A search among crystals that contain aluminium for a prescribed longitudinal speed of sound

We search 12 crystals that contain aluminium for one with a longitudinal speed of sound of 7.251 km/s within 0.100 km/s, calculating longitudinal speed of sound with r2SCAN in the unnamed code for one candidate at a time. The mean nearest-neighbour distance of the candidates, known from previous calculations, is listed below.

| candidate | structure | mean nearest-neighbour distance (Å) |
|---|---|---|
| Lu3AlO6 | R-3 | 2.0084 |
| TaAlPt2 | P4/mmm | 2.6845 |
| MgHfAl2O6 | R3 | 1.9041 |
| Cr4AlGa | P4/nmm | 2.4439 |
| TiAl2Rh | P4/mmm | 2.7506 |
| ScAlGaInO6 | R3 | 1.9634 |
| ZrTaAl2 | P4/mmm | 2.8846 |
| AlInO3 | R-3c | 1.9405 |
| Sc2AlCo | P4/mmm | 2.7925 |
| ScAl3N4 | P-43m | 1.9330 |
| InAlSb2 | I-42d | 2.7163 |
| LiAlSi | P4/nmm | 2.5862 |

For crystals that contain aluminium, a lower longitudinal speed of sound is mostly found together with a larger mean nearest-neighbour distance, according to earlier results. Candidates are chosen accordingly.

The first calculation, for TaAlPt2, yields 4.400 km/s. The result is too low. Next is a crystal with a smaller mean nearest-neighbour distance: ScAl3N4, with 1.9330 Å. It gives 9.645 km/s. This is above the target, so the next candidate has a larger mean nearest-neighbour distance: LiAlSi, with a mean nearest-neighbour distance of 2.5862 Å. It gives 6.526 km/s. Linear estimate: mean nearest-neighbour distance of about 2.4344 Å. Among the remaining candidates, Cr4AlGa (2.4439 Å) is nearest and yields 7.211 km/s. This crystal meets the criterion. The search ends after four runs.